The question is which of 14 crystals of two elements comes within 20.0 cm⁻¹ of a maximum zone-centre phonon frequency without LO shift of 262.9 cm⁻¹. Calculations with HSE12s in the unnamed plane-wave code check one candidate at a time.

Earlier calculations give the mean nearest-neighbour distance of each candidate:

<table>
<tr><th>candidate</th><th>structure</th><th>mean nearest-neighbour distance (Å)</th></tr>
<tr><td>TiIr3</td><td>Cu3Au type</td><td>2.70</td></tr>
<tr><td>MoP2</td><td>Cmc2_1</td><td>2.25</td></tr>
<tr><td>InMo3</td><td>P4/mmm</td><td>2.71</td></tr>
<tr><td>TiNi3</td><td>Cu3Au type</td><td>2.51</td></tr>
<tr><td>CoW</td><td>CsCl type</td><td>2.61</td></tr>
<tr><td>Pt7Sn</td><td>Fm-3m</td><td>2.80</td></tr>
<tr><td>GaCu7</td><td>Fm-3m</td><td>2.60</td></tr>
<tr><td>Ti2Ni</td><td>I4/mcm</td><td>2.52</td></tr>
<tr><td>FeNi3</td><td>Cu3Au type</td><td>2.54</td></tr>
<tr><td>Ta3In</td><td>P4/mmm</td><td>2.87</td></tr>
<tr><td>Au7Sn</td><td>Fm-3m</td><td>2.95</td></tr>
<tr><td>BaGa2</td><td>P6/mmm</td><td>2.92</td></tr>
<tr><td>Hf2Ni</td><td>I4/mcm</td><td>2.70</td></tr>
<tr><td>Ti2N</td><td>I4_1/amd</td><td>2.03</td></tr>
</table>

Earlier results on crystals of two elements guide the selection. Where the mean nearest-neighbour distance is larger, the maximum zone-centre phonon frequency without LO shift is mostly lower.

The first calculation treats TiIr3 and yields 208.7 cm⁻¹. Since the value is too low, we choose CoW, whose mean nearest-neighbour distance is smaller at 2.61 Å. Its result is 261.3 cm⁻¹. The value falls within the tolerance, which makes this the crystal the search looks for.